We look for the strain along [111] under uniaxial stress at which the uniaxial stress of SiGe (zinc blende) reaches -3.43 GPa within 0.30 GPa, and answer this with optB86b-vdW calculations in VASP 6.6.1. Only the settings -2, -1, +1 and +2 % are open to calculation.

A first calculation at +2 % gives 3.13 GPa.

The value so far is too high. Since more stretching needs more tensile stress, the next run moves to +1 %, which gives 1.59 GPa.

A straight line through the two latest results crosses the target near -2.3 %. We therefore calculate at -2 %, the nearest setting, and get -3.25 GPa.

The value falls within the tolerance, and the search concludes here.